At which pressure does the minimum direct gap of NbFeSb (half-Heusler) reach 1.320 eV, within 0.010 eV? This was determined with LDA calculations in FLEUR. For every crystal, the structure entering these calculations had first been relaxed with PBEsol. Only the settings 0, 3, 6 and 12 GPa were accessible in the calculations.

At 0 GPa, the initial value is 1.220 eV. The first run was made at one end of the available range, and its result was too low. Only settings on one side of it therefore remain, and the next run uses 3 GPa, which gives 1.254 eV. The linear estimate based on the last two runs is about 8.8 GPa. Running at the nearest available setting, 6 GPa, yields 1.286 eV. Next, 12 GPa is chosen as the available setting nearest to 9.2 GPa, where a straight line through the last two results meets the target. It gives 1.347 eV. No available setting meets the target. Between the neighbouring settings 6 GPa and 12 GPa the results bracket 1.320 eV, but both lie outside the tolerance. Linear interpolation gives about 9.3 GPa for the target, and the closest result is that of 12 GPa, at 1.347 eV.

In the table that follows, each run mentioned above appears in the order in which it was performed.

```
pressure (GPa),minimum direct gap (eV)
0,1.220
3,1.254
6,1.286
12,1.347
```